### Looking through crystals that contain iron for the required density

The question is which of 10 crystals that contain iron has a density of 8.916 g/cm³, within 0.300 g/cm³. I answer it by calculating the candidates one after another with PBEsol in VASP 6.6.1.

The following table lists the known mean atomic mass for each candidate.

```
candidate,structure,mean atomic mass (u)
Al2FeCo4W,R-3m,66.2
ScMnFeBiO6,R3,46.1
FeCoNi2,I-4m2,58.0
FeSeS,P2/m,55.6
Sr2CrFeSe6,Fm-3m,75.7
MnFe2Pd4Pt5,Pmm2,130.6
Hf6Ga2Fe,P-62m,140.7
AlFeCo2,Heusler,50.2
TiGa5Fe2,I4/mmm,63.5
FeBiBr,Pmn2_1,114.9
```

I used a trend from earlier results for crystals that contain iron. Those with a higher mean atomic mass mostly also have a higher density. The first calculation, for Al2FeCo4W, gives 9.306 g/cm³. The value is above the target. I therefore chose FeCoNi2, with its lower mean atomic mass of 58.0 u, and got 9.119 g/cm³. I therefore ended the search here, since this is the crystal I set out to find.